Crystals that contain hafnium: picking a crystal with the desired effective electron mass

The target is an effective electron mass of 0.31 mₑ, with a tolerance of 0.04 mₑ, among 15 crystals that contain hafnium. Each candidate is calculated separately with PBE in VASP 6.6.1.

The band gap of each candidate is already known from earlier calculations:

| candidate | structure | band gap (eV) |
|---|---|---|
| HfSiC2 | Pm | 0.357 |
| MgHfIn6O12 | C2 | 1.084 |
| HfSn3O8 | Pmm2 | 1.424 |
| Zr2HfSiO8 | I-4m2 | 4.114 |
| Mg2Hf3O8 | P6_3mc | 4.467 |
| Zr2HfGeO8 | I-4 | 4.130 |
| HfSiGe2O8 | C222 | 2.807 |
| HfGeO4 | P2/c | 3.335 |
| Ba4ZrHfTi2O12 | Amm2 | 2.364 |
| MgHfZnSiO6 | R3 | 3.906 |
| Lu2HfSiO7 | Cm | 4.423 |
| HfSnO4 | Cmmm | 2.152 |
| HfPbO3 | cubic perovskite | 2.415 |
| HfCO4 | Cc | 4.317 |
| Mg4HfSnO8 | P2/m | 3.348 |

The choice follows a trend seen in earlier results for crystals that contain hafnium: those with a larger band gap mostly have a larger effective electron mass as well.

For HfGeO4, the first candidate, the result is 0.53 mₑ. That is too high, so the next pick has a smaller band gap: HfSiGe2O8, with 2.807 eV. It gives 0.44 mₑ. From the last two results, the linear estimate is a band gap of about 2.044 eV. Among those left, HfSnO4 is nearest with 2.152 eV. It gives 0.33 mₑ. That is within the tolerance, so this crystal is the one being looked for.